**Which of the crystals that contain lithium has the wanted minimum direct gap**

The target is a minimum direct gap of 1.56 eV, with a tolerance of 0.20 eV, among 12 crystals that contain lithium. Each candidate is calculated separately with PBEsol in VASP.

The volume per atom of each candidate is already known from earlier calculations:

\begin{tabular}{lrr}
\hline
candidate & structure & volume per atom (Å³) \\
\hline
CsLiMoSe4 & F-43m & 45.85 \\
Li3AgSe2 & Cmme & 24.98 \\
Li4TeSeO8 & Amm2 & 11.44 \\
K4LiF5 & R-3m & 16.44 \\
KLi4NbO5 & P-1 & 10.80 \\
LiGaS2 & R-3m & 16.12 \\
Cs2LiSbI6 & Fm-3m & 40.98 \\
Li6MgF8 & Fm-3m & 9.02 \\
LiCuO & Cmcm & 12.52 \\
NaLi3H8N4 & C2 & 8.74 \\
CaLiHfNbO6 & F-43m & 12.76 \\
LiAlO2 & P3m1 & 9.95 \\
\hline
\end{tabular}

Among crystals that contain lithium, a larger volume per atom has mostly gone with a smaller minimum direct gap in earlier results, so the next candidate is chosen accordingly.

Starting with KLi4NbO5, the calculated minimum direct gap is 4.05 eV. The result is above the target, so I moved to a crystal with a larger volume per atom, namely Li3AgSe2 at 24.98 Å³. It gives 1.42 eV. This is close enough to 1.56 eV, and the search ends here after two runs.